Using r2SCAN in the unnamed plane-wave code, I looked for the biaxial strain in the plane normal to [001] at which the volume per atom of FeGe (P6/mmm) equals 14.26 Å³ to within 0.03 Å³. The settings available to me were limited to -2.12, -1.5, -1.12 and 0 %.

I started at 0 % and got 14.80 Å³. So far the value was too high. It is well established that stretching a crystal usually gives it more volume, so the next setting to try was −1.12 %, and it gave 14.52 Å³. A straight line through the last two runs reaches the target at about −2.16 %. The nearest setting available is −2.12 %, and it gives 14.27 Å³. That is close enough to the target of 14.26 Å³, so the search ends after three runs.